Calculations with PET-OMAD-S, performed in UPET, are used to find the pressure at which PtS (P4_2/mmc) has a volume per atom of 17.6 Å³, allowing a deviation of 0.1 Å³. Calculations are available only at the settings 0, 2.5, 5, 7.5 and 10 GPa.

Starting at 0 GPa, the calculation produces 18.3 Å³. It is established that pressure lowers the volume per atom. Since the value so far is too high, the search moved to 2.5 GPa, where the calculation gave 17.9 Å³.

A linear estimate from the last two results places the target near 4.4 GPa. The closest setting that can be used is 5 GPa, and it yields 17.6 Å³. That result is within the tolerance, and the search is complete after three runs.

All of the runs described so far are collected in the following table in the order in which they were made.

| pressure (GPa) | volume per atom (Å³) |
|---|---|
| 0 | 18.3 |
| 2.5 | 17.9 |
| 5 | 17.6 |